## Tuning the density of NbCrSe2 (P-6m2) by biaxial strain in the (10-10) plane

Runs with PBEsol in GPAW determine at which biaxial strain in the (10-10) plane the density of NbCrSe2 (P-6m2) comes to 6.06 g/cm³, within 0.02 g/cm³. Calculations can be run at -2, -1, 0, +1 and +2 % only.

A first run at 0 % yields 6.18 g/cm³.

The current value is too high. It is known that stretching a crystal usually lowers its density. The next setting is therefore +2 %, giving 6.00 g/cm³.

A linear estimate through the last two results gives about +1.3 %. Nearest available is +1 %: 6.09 g/cm³.

Between the neighbouring settings +1 % and +2 % the result passes 6.06 g/cm³ without either coming within the tolerance. The nearest result is 6.09 g/cm³, for +1 %. A straight line between the two gives the target at about +1.3 %.